At which pressure does C (diamond) have a change in volume per atom of -2.10 %? A deviation of up to 0.10 % is accepted. The search uses r2SCAN calculations run in VASP. The set of accessible settings is limited to 5, 10, 15 and 20 GPa.

A first run at 15 GPa gives -3.09 %. This is below the target. A second point is needed to see the trend. It is taken at 10 GPa and gives -2.11 %. This matches the target of -2.10 % closely enough. The search ends.